A target maximum zone-centre phonon frequency without LO shift of 203 cm⁻¹, with a tolerance of 1 cm⁻¹, is set for Bi2TeSeS (single layer). The required biaxial strain in its plane is located by calculations with PET-OMat-S in UPET. Runs are possible only at the following settings: -1.5, -0.75, 0, +0.75 and +1.5 %.

The initial calculation is performed at −0.75 % and yields 219 cm⁻¹. The value lies above the target. To establish the direction, a further run is made at 0 %, which gives 213 cm⁻¹. By linear estimate, the target should be reached at about +1.25 %. The next run is therefore made at +1.5 %, which gives 203 cm⁻¹. The target of 203 cm⁻¹ is thereby met within the tolerance. No further runs are needed.